We searched 10 crystals that contain molybdenum for one with a formation energy of −1.91 eV/atom (within 0.07 eV/atom). Candidates were calculated one after another with WC in SIESTA 5.4.2. From earlier calculations we had the following values of mean nearest-neighbour distance for the candidates.

```
candidate,mean nearest-neighbour distance (Å)
ReMoO6 (P4mm),1.85
Mo6O (P-31m),2.13
TiMoN2 (P6_3/mmc),2.14
MoSi2C3 (P3m1),1.92
TiMo4 (Fmmm),2.70
MoP (rock salt),2.46
ZrNb2MoN4 (P2/m),2.21
TiMoN (Imma),2.04
W3MoO12 (Pmmm),1.91
MoP (NiAs type),2.45
```

The choice followed earlier results for crystals that contain molybdenum, in which a larger mean nearest-neighbour distance was mostly accompanied by a higher formation energy.

1. First calculated was TiMoN, with a formation energy of −1.10 eV/atom.
2. Too high. The next candidate, ReMoO6, had a smaller mean nearest-neighbour distance of 1.85 Å and came out at −1.90 eV/atom.

So this was the crystal in question, found after two runs.